Task: find, among 9 crystals that contain tin, a crystal whose effective electron mass is 0.39 mₑ (tolerance 0.01 mₑ). Method: r2SCAN, program: GPAW, one candidate per run. For each candidate, the minimum direct gap is already available from previous calculations:

| candidate | structure | minimum direct gap (eV) |
|---|---|---|
| Hf3SnO8 | Pm-3m | 1.15 |
| Ba3SrSn2O8 | Amm2 | 3.44 |
| CdSnO2 | P2_1/m | 1.27 |
| Si2GeSnO8 | P-1 | 3.36 |
| MgCdSn2O6 | R3 | 2.55 |
| Cs2SnPbBr6 | Fm-3m | 1.27 |
| Si3Ge2Sn | Imm2 | 0.31 |
| SiGe2SnO8 | P-1 | 2.67 |
| ZrSnPb2O6 | P4mm | 3.03 |

Within crystals that contain tin, earlier results show that candidates with a larger minimum direct gap mostly have a larger effective electron mass. The next candidate is chosen accordingly.

First candidate: MgCdSn2O6, with 0.26 mₑ. Since the value is below the target, we move to a larger minimum direct gap and take Ba3SrSn2O8, whose minimum direct gap is 3.44 eV. The result is 0.39 mₑ. The result is within the tolerance, so this is the crystal that was looked for.